Among 14 crystals that contain aluminium, the aim is to find one whose density is 5.74 g/cm³, within 0.20 g/cm³. Each candidate is calculated in turn with SevenNet-l3i5 using SevenNet. The candidates and their known mean atomic mass are as follows:

```
candidate	structure	mean atomic mass (u)
CeAl2PbO6	R32	49.73
AlPt	P2_13	111.03
Rb6AlGaO6	Cm	50.39
Al4CuSnO8	C2/m	29.87
Al3AsPN	P3m1	33.47
Al2O3	R-3c	20.39
AlInCu2O4	P-3m1	41.61
Ti2AlN	R3m	34.18
Mg3Al2S6	R3	29.02
Sc2AlSb3	P-6m2	80.36
AlInS3	P6_3/mmc	47.60
Al4C3	R-3m	20.57
LaAlGe	I4_1md	79.51
ScAlN2	P3m1	24.99
```

For crystals that contain aluminium, earlier results suggest that the density is mostly higher where the mean atomic mass is higher. The choice of candidates follows this trend. The calculation for Al4CuSnO8, the first candidate, gives 4.70 g/cm³. That is too low, so a crystal with a higher mean atomic mass comes next: AlInCu2O4, whose mean atomic mass is 41.61 u. It gives 5.69 g/cm³. With this result the target is met, and the search among the crystals is complete.